**Finding the strain along [001] under uniaxial stress that gives Zr3HfO8 (P-4m2) a chosen band gap**

What strain along [001] under uniaxial stress brings the band gap of Zr3HfO8 (P-4m2) to 3.99 eV? We accept anything within 0.01 eV and find it with PBE calculations in GPAW. The list of possible settings is short: -2.4, -1.6, -0.8 and 0 %. Nothing outside that list can be run.

First we try 0 %. The result is 4.13 eV. Since the first run sat at one end of the range and its value was already too high, there is only one direction left to go. So we move to -1.6 %, which gives 3.98 eV. That is within the tolerance, and the search stops after two runs. For the record, an interpolation between runs puts exactly 3.99 eV at roughly -1.493 %.